Screening films that contain strontium for a target density of states near the Fermi level

The task is to pick out, among 11 films that contain strontium, one with a density of states near the Fermi level of 1.06 states/eV per atom, within 0.04 states/eV per atom. Each candidate is calculated in turn with PBEsol in Quantum ESPRESSO.

Each candidate's mean nearest-neighbour distance has been calculated before, and those values are collected below.

| candidate | crystal structure | film | mean nearest-neighbour distance (Å) |
|---|---|---|---|
| KBaSr2(010) | – | 13 Å, K at the surface | 4.0772 |
| SrAuSi3(100) | I4mm | 6.6 Å | 2.6306 |
| Sr4AuHgC2(001) | – | 10 Å, Hg at the surface | 2.6959 |
| SrScSi2Sn2(010) | Amm2 | 6.4 Å | 2.8303 |
| Sr2VO4(001) | I4/mmm | 12.6 Å | 2.0961 |
| BaSr2La3(11-20) | – | 12 Å, Ba at the surface | 3.5882 |
| SrFePdGe2(100) | I-4m2 | 4.2 Å | 2.5360 |
| SrCo2P2(101) | I4/mmm | 7.1 Å | 2.3202 |
| Sr2N(11-20) | R-3m | 5.7 Å | 2.3659 |
| NaSr2La3(11-20) | – | 12 Å, Na at the surface | 3.4359 |
| BaSrRuO4(100) | I4mm | 3.9 Å | 2.1143 |

Among films that contain strontium, the mean nearest-neighbour distance and the density of states near the Fermi level tend to rise together in earlier results, so a larger mean nearest-neighbour distance points to a higher density of states near the Fermi level. This helps decide where to look.

The calculation begins with BaSr2La3(11-20) and returns 2.07 states/eV per atom.

Since the value is above the target, the search moves to a crystal with a smaller mean nearest-neighbour distance, namely Sr2N(11-20) (2.3659 Å), which gives 0.63 states/eV per atom.

A straight line through the last two results puts the target at a mean nearest-neighbour distance of about 2.7309 Å. Of the crystals left, Sr4AuHgC2(001) comes closest with 2.6959 Å, and it gives 1.07 states/eV per atom.

The result sits close enough to the target to settle the matter, and the search ends with this crystal after three runs.